Here we search for the pressure that gives Al (P6_3/mmc) a volume per atom of 14.973 Å³, within 0.050 Å³. Each run is a calculation with LDA in VASP. Only the settings 0, 1.5, 3 and 6 GPa can be used for the runs, so we have to pick from this list.

We start at 0 GPa and get 15.969 Å³.

So far the value is too high. Here some physics helps: pressure lowers the volume per atom. Following that, we try 3 GPa and get 15.432 Å³.

If we draw a straight line through the last two results, it hits the target at about 5.6 GPa. We run the nearest available setting, 6 GPa, and get 14.987 Å³.

This falls within the tolerance, so the search is finished.